Tuning the Fermi velocity of CoNiPt (Imm2) through the biaxial strain in the (001) plane

To find the biaxial strain in the (001) plane at which CoNiPt (Imm2) attains a Fermi velocity of 3.067 ×10⁵ m/s, within 0.003 ×10⁵ m/s, we performed a series of LDA calculations with SIESTA. Structural relaxation had been carried out separately with PBE before the properties were computed. Since runs are possible only at -2, -1, 0, +1 and +2 %, the answer is restricted to these values.

The search started from −2 %, which gives a value of 3.075 ×10⁵ m/s. With the first run at the edge of the range giving too high a value, the search could continue in one direction only, and the run at −1 % then gave 3.062 ×10⁵ m/s. The target of 3.067 ×10⁵ m/s falls between the results obtained at −2 % and −1 %, which are neighbours among the available settings. Neither result is within the tolerance, however, and the search therefore found no setting. The closest is −1 %, which gave 3.062 ×10⁵ m/s, while linear interpolation puts the crossing at about −1.4 %.